**Tuning the maximum zone-centre phonon frequency without LO shift of Cd2TeS (P3m1) through the biaxial strain in the (0001) plane**

My goal was a maximum zone-centre phonon frequency without LO shift of 255 cm⁻¹ for Cd2TeS (P3m1), within 1 cm⁻¹, by adjusting the biaxial strain in the (0001) plane. I did the calculations in VASP 6.6.1 at the PBEsol level. Of all the settings, only 0, +1.5, +3 and +4.5 % are open to me for runs.

My first run, at 0 %, gave 258 cm⁻¹. The value from my first run was too high, and that run had used the last setting available in that direction. That left one side only, so I tried +1.5 % and got 255 cm⁻¹. This meets the target of 255 cm⁻¹ within the tolerance, and I ended the search after two runs.